Task: among 11 crystals that contain zinc, find one with a band gap of 2.866 eV to within 0.090 eV. Candidates are calculated one after another with PBEsol+D3(BJ) in GPAW. The structures used here were relaxed with LDA first.

The candidates with their known mean atomic mass:

| candidate | mean atomic mass (u) |
|---|---|
| ZnCuO2 (P-4m2) | 40 |
| NaLiZn3Te4 (F-43m) | 82 |
| Mg2ZnO3 (P2_1/m) | 27 |
| NaLiZn3Te4 (P-43m) | 82 |
| MgZn2S3 (Cc) | 42 |
| Li2Zn3Te4 (P-43m) | 80 |
| MgZn2S3 (Imm2) | 42 |
| Na2Zn3Te4 (P-43m) | 84 |
| CaZnSi2O6 (C2/c) | 26 |
| MgZnO2 (R-3m) | 30 |
| MgZn2S3 (Cm) | 42 |

For crystals that contain zinc, past results show mean atomic mass and band gap mostly moving in opposite directions: a higher mean atomic mass, a smaller band gap. That steers the search. Starting with NaLiZn3Te4 (P-43m): 1.157 eV. Below target. Next is MgZn2S3 (Cc), with a lower mean atomic mass (42 u). Result: 2.569 eV. From a straight line through the last two results, we'd want a mean atomic mass near 34 u. MgZnO2 comes nearest (30 u) and gives 2.807 eV. So this crystal is the one the search was after. Done after three runs.